### Search over biaxial strain in the (110) plane for a target phonon-limited electron mobility at 300 K normal to the strained plane of SrTe (rock salt)

For SrTe (rock salt), the biaxial strain in the (110) plane is sought at which the phonon-limited electron mobility at 300 K normal to the strained plane equals 64.79 cm²/(V s) to within 0.60 cm²/(V s). The runs were made in Quantum ESPRESSO 7.5 with PBEsol. The mobility also draws on other calculations: HSE06 bands from VASP, and GGA electron–phonon couplings from Quantum ESPRESSO. Calculations can be carried out only at the following settings: -1.2, 0, +1.2 and +2.4 %.

A first run was made at 0 %, giving 70.57 cm²/(V s). A second run at −1.2 % was needed, because the value was too high and one run alone gives no direction. It yielded 76.16 cm²/(V s).

A linear estimate from the last two runs places the target near +1.2 %. The closest available setting is +1.2 %, where 67.22 cm²/(V s) was obtained. A straight line through the last two runs reaches the target at about +1.9 %. The nearest available setting, +2.4 %, was run next and gave 64.56 cm²/(V s). This agrees with the target of 64.79 cm²/(V s) within the tolerance. The search is therefore completed, after four runs.